Using SevenNet-l3i5 in SevenNet 0.13.0, we go through 10 crystals of space group I-4 one by one, looking for a density of 4.2 g/cm³ within 0.1 g/cm³.

The table below lists the mean atomic mass of each candidate, which is already known.

```
candidate   mean atomic mass (u)
Ga2CdSe4                    81.1
Sn9C                       108.0
GaInCdSe4                   87.5
LiScZrHfO6                  41.8
LiSiBS4                     24.9
LiYZrHfO6                   46.2
LiLaZrHfO6                  51.2
Si9C                        26.5
LaScAlInO6                  42.2
YMg4NbO8                    29.1
```

Earlier results for crystals of space group I-4 show that those with a higher mean atomic mass mostly have a higher density, which helps choose where to look next.

We start with LiLaZrHfO6, which gives a density of 6.3 g/cm³. Being too high, this points towards a lower mean atomic mass. The candidate LiSiBS4, with a mean atomic mass of 24.9 u, gives 2.2 g/cm³. Following a straight line through the two latest results, we aim for a mean atomic mass of about 37.7 u. That points to LiScZrHfO6 (41.8 u), which gives 5.5 g/cm³. From a straight line through the last two results, the target lies at a mean atomic mass of about 35.1 u. The best match left is YMg4NbO8, with 29.1 u, and it gives 3.3 g/cm³. No candidate left to try has a mean atomic mass between 29.1 u and 41.8 u, which is where the results so far and the search rule place the wanted crystal. The search therefore ends without finding it. For reference, the closest value was 3.3 g/cm³, for YMg4NbO8.